### A search of films that contain scandium for a specified ionisation energy

Which of 14 films that contain scandium has an ionisation energy of 3.1 eV, within 0.1 eV? We calculated the ionisation energy with r2SCAN in VASP 6.6.1, one candidate at a time.

For each candidate, the band gap is already available from earlier calculations and is given in the table below.

| candidate | crystal structure | film | band gap (eV) |
|---|---|---|---|
| ScGaN2(11-20) | P3m1 | 10.1 Å | 2.3 |
| Sc2Ge2Te4Se(010) | Cm | 11.5 Å | 1.3 |
| Sc2GeTe4(100) | I-4m2 | 5.8 Å | 0.9 |
| Sc2HfGeO7(010) | Cm | 13.2 Å | 4.4 |
| ScAl2GaO6(10-10) | P-3m1 | 8.2 Å | 3.0 |
| ScInCu2O4(11-20) | P-3m1 | 6.5 Å | 0.9 |
| LiScO2(001) | P4_12_12 | 8.2 Å | 3.9 |
| Sc2AlIn3N6(010) | C2/m | 14.4 Å | 0.6 |
| Cs2ScCoBr6(10-10) | P-3m1 | 19.7 Å | 1.1 |
| YScN2(010) | C2/m | 14.9 Å | 0.5 |
| LuScAlN3(010) | Imm2 | 9.0 Å | 1.0 |
| YSc2In3N6(100) | C2/m | 13.9 Å | 1.7 |
| ScCuTe2(11-20) | P3m1 | 4.2 Å | 1.3 |
| Sc3In2N5(010) | Immm | 4.5 Å | 1.8 |

For films that contain scandium, earlier results indicate that the ionisation energy is mostly higher where the band gap is larger. The search made use of this relation.

We began with Sc2GeTe4(100), for which the ionisation energy is 5.1 eV.

To lower the result, we selected a crystal with a smaller band gap: YScN2(010), at 0.5 eV. Its calculation yields 3.0 eV.

As this value matches the target within the tolerance, the search ends with this crystal, after two runs in total.